**The effective electron mass across crystals of space group Cmmm and the search for a target value**

Which of 8 crystals of space group Cmmm has an effective electron mass of 0.950 mₑ, within 0.020 mₑ? The effective electron mass is calculated for one candidate at a time with LAK in VASP. The table below lists the band gap of the candidates, as obtained in earlier calculations.

```
candidate   band gap (eV)
TiSiO4                1.6
HfGeO4                2.5
Bi4TeSO4              0.7
Ba3Ti2SnO9            2.7
Hf3GeO8               2.0
YNbO4                 2.7
ScAsO4                1.6
ScSbO4                2.5
```

In crystals of space group Cmmm, as earlier results show, those with a larger band gap mostly also have a larger effective electron mass. The search is directed accordingly. We start with Ba3Ti2SnO9, which gives 2.266 mₑ. The value exceeds the target, so we turn to a smaller band gap and calculate TiSiO4 (1.6 eV), which yields 0.947 mₑ. This crystal matches the target of 0.950 mₑ within the tolerance and is the one that was looked for.